## Screening crystals that contain tantalum by density

Question: which of 15 crystals that contain tantalum has a density of 10.49 g/cm³, within 0.30 g/cm³? The density is calculated with LDA in VASP, one candidate at a time. The table lists the known mean atomic mass of each candidate.

| candidate | mean atomic mass (u) |
|---|---|
| TaCuO3 (R-3c) | 58.50 |
| TaWMo3As5 (P3m1) | 102.72 |
| TaO2 (I4_1/amd) | 70.98 |
| Ta4TeSe7 (P3m1) | 117.02 |
| Ta2NbW5C2N6 (I4mm) | 92.63 |
| TaPbSeS (P31m) | 124.80 |
| Ti4TaAl9Mo2 (Pmmm) | 50.45 |
| Ta3Sn (Pm-3n) | 165.39 |
| TaSiC2 (P6_3mc) | 58.26 |
| NaTaNbCuO6 (R3) | 45.64 |
| LaTaO4 (Cmc2_1) | 63.98 |
| Ba2TaFeO6 (P4/mmm) | 60.74 |
| TaCuIr3W (R3m) | 167.50 |
| SrCaTa2O6 (Imm2) | 58.56 |
| Ta2WCN2 (Amm2) | 97.63 |

The choice uses a trend from earlier results for crystals that contain tantalum: where the mean atomic mass is higher, the density is mostly higher.

First candidate: LaTaO4, with 8.06 g/cm³. The result is below the target. A higher mean atomic mass is needed, so Ta2NbW5C2N6 (92.63 u) comes next and gives 15.12 g/cm³. Linear estimate from the last two results: mean atomic mass about 73.84 u. The nearest remaining candidate, TaO2 at 70.98 u, gives 10.31 g/cm³. This matches the target of 10.49 g/cm³, so this crystal is the one sought. The search ends after three runs.